Finding the biaxial strain in the (110) plane at which GeO2 (rutile) reached a chosen band gap

This search looked for the biaxial strain in the (110) plane that gave GeO2 (rutile) a band gap of 1.584 eV, within 0.030 eV. The band gap was calculated with PBEsol, using the unnamed plane-wave code. We were able to run the calculations at -2.25, -1.5, -0.75 and 0 % and at no other settings.

The search began at -0.75 %, with a result of 1.753 eV.

The value was above the target. Since one run could not show the direction, a second run was made at 0 %, which gave 1.566 eV.

This result was close enough to the target of 1.584 eV, and the search was stopped after two runs.

Interpolating between the runs, exactly 1.584 eV would have been reached at about -0.072 %.